We determine the thickness of a film with (110) faces at which the minimum direct gap of RbKAu2 (Heusler) reaches 0.56 eV within 0.03 eV, using PBE calculations in GPAW 26.7.0. Calculations are available only at the following settings: 5.8, 8.7, 11.6 and 14.5 Å.

The first run, at 8.7 Å, gives 0.96 eV. The result is above the target. A single run does not indicate the direction, so 14.5 Å is tested next, giving 0.57 eV. This agrees with the target within the tolerance. The search ends after two runs.